For ScZnInO4 (R3m), the mean nearest-neighbour distance should reach 1.9922 Å, within 0.0020 Å. The task is to find the thickness of a film with (11-20) faces at which this happens. Each run is a SevenNet-l3i5+D3(BJ) calculation in SevenNet. Runs are possible only at the following settings: 3.4, 5.2, 6.9 and 8.6 Å.

At 8.6 Å, the first run gives 2.0045 Å. A value above the target at the end of the range leaves only one direction open. The run with 6.9 Å comes next and gives 1.9912 Å. This is within the tolerance. The search is complete.